Target: a band gap of 5.00 eV ± 0.01 eV for AlN (wurtzite). The setting varied is biaxial strain in the (11-20) plane, and each run is an r2SCAN calculation in VASP. The available settings are limited to -2.4, -1.6, -0.8 and 0 %.

A first calculation at 0 % returns 4.94 eV.
An undershoot at the very first run, which used the outermost setting, leaves a single direction open. Moving one step in that direction, to −1.6 %, gives 5.05 eV.
The last two runs, joined by a straight line, point to about −0.87 %. Taking the nearest available setting, −0.8 %, gives 5.00 eV.
That lies close enough to 5.00 eV, and the search stops after three runs.